Finding the biaxial strain in the (0001) plane at which Cd3Hg2Se2S3 (R3m) reaches a target density

The task is to find the biaxial strain in the (0001) plane at which Cd3Hg2Se2S3 (R3m) has a density of 6.17 g/cm³, to within 0.01 g/cm³. Each run uses r2SCAN in the unnamed plane-wave code. Runs can only be done at -1.5, -1, -0.5 and 0 %. Nothing in between is available.

The search begins at 0 %, with a result of 6.11 g/cm³. So far the result is too low. It is known that stretching a crystal usually lowers its density. This points to -0.5 % as the next setting, and it gives 6.14 g/cm³. A straight line through the two latest runs crosses the target at about -1.00 %. The run at -1 %, nearest to this, gives 6.17 g/cm³. The target of 6.17 g/cm³ is met within the tolerance, and the search finishes after three runs.